One of 15 barium-doped crystals is to be identified whose change in volume per atom comes to 2.239 %, within 0.200 %. The candidates are calculated in turn with r2SCAN in VASP.

Values of the distance to the site's neighbours are available for every candidate from prior calculations. They are given in the table.

| candidate | crystal structure | defect | mean distance to neighbours (Å) |
|---|---|---|---|
| SrPd2Ge2 | I4/mmm | Ba-doped, cell of 25 atoms | 3.47 |
| KCl | rock salt | Ba-doped, cell of 32 atoms | 3.09 |
| SrAg2Si2 | I4/mmm | Ba-doped, cell of 25 atoms | 3.41 |
| LaPd2Ge2 | I4/mmm | Ba-doped, cell of 25 atoms | 3.40 |
| SrPd5 | P6/mmm | Ba-doped, cell of 36 atoms | 3.40 |
| KCu4Se3 | P4/mmm | Ba-doped, cell of 32 atoms | 3.40 |
| SrAu2O4 | I4_1/a | Ba-doped, cell of 28 atoms | 2.73 |
| LaAl6 | P4/nbm | Ba-doped, cell of 28 atoms | 3.32 |
| Rb2NaFeF6 | Fm-3m | Ba-doped, cell of 40 atoms | 2.86 |
| TiN | rock salt | Ba-doped, cell of 54 atoms | 2.41 |
| K2TaNbO6 | Fm-3m | Ba-doped, cell of 40 atoms | 2.82 |
| K4CdAs2 | R-3m | Ba-doped, cell of 28 atoms | 3.77 |
| SrAg2Ge2 | I4/mmm | Ba-doped, cell of 25 atoms | 3.48 |
| K4ZnAsP | R3m | Ba-doped, cell of 28 atoms | 3.73 |
| SrCd | CsCl type | Ba-doped, cell of 32 atoms | 3.56 |

For barium-doped crystals, previous calculations indicate that the change in volume per atom is mostly smaller where the distance to the site's neighbours is larger. The candidates are selected on this basis.

The search begins with Ba-doped SrAg2Ge2. Its change in volume per atom is 1.496 %.

The value lies below the target. Choosing a smaller distance to the site's neighbours, the next candidate is Ba-doped LaAl6 at 3.32 Å, giving 2.111 %.

With this result the search among the crystals is complete, after two runs.